Determination of the strain along [010] under uniaxial stress at which Cu2Ag10Sn3Sb (Pm) reaches a target volume per atom

Objective: find the strain along [010] under uniaxial stress at which the volume per atom of Cu2Ag10Sn3Sb (Pm) reaches 18.159 Å³ within 0.005 Å³. Each run is an r2SCAN calculation in the unnamed plane-wave code. Runs are available only at the following settings: -1.6, -0.8, 0, +0.8 and +1.6 %.

At +1.6 %, the calculated value is 18.261 Å³. As stretching a crystal usually gives it more volume, a value that is too high indicates on which side to continue. The next run uses +0.8 % and yields 18.232 Å³.

The last step went in the right direction but not far enough. The next run is at -0.8 %, further on, and gives 18.180 Å³. The last two results, joined by a straight line, put the target near -1.45 %. The run is made at -1.6 %, the closest available setting, and gives 18.157 Å³. The result agrees with the target of 18.159 Å³ within the tolerance. The search is complete after four runs.